Using PBE+D3(BJ) in VASP 6.6.1, we calculate the maximum zone-centre phonon frequency without LO shift of 10 crystals of space group P-6m2 one at a time until one comes to 278.1 cm⁻¹, within 20.0 cm⁻¹. Earlier calculations provide the volume per atom of every candidate. We collect them in the following table.

```
candidate	volume per atom (Å³)
WMoO4	11.50
WMoS4	17.34
ReMoSe4	19.42
GaTlSe2	27.61
Al2B2As3P	17.01
WMoSe4	19.80
HfMoS4	19.18
ReSeS	17.86
WMoTe4	24.20
TaMoSe2S2	19.22
```

Previous results for crystals of space group P-6m2 point to a simple trend, in which those with a larger volume per atom mostly have a lower maximum zone-centre phonon frequency without LO shift. The choice of candidates follows this trend.

WMoSe4 goes first, with a maximum zone-centre phonon frequency without LO shift of 348.6 cm⁻¹.

That is too high, so next comes a crystal with a larger volume per atom: WMoTe4, whose volume per atom is 24.20 Å³. It gives 288.0 cm⁻¹.

The value agrees with the target within the tolerance, and the search is complete after two runs.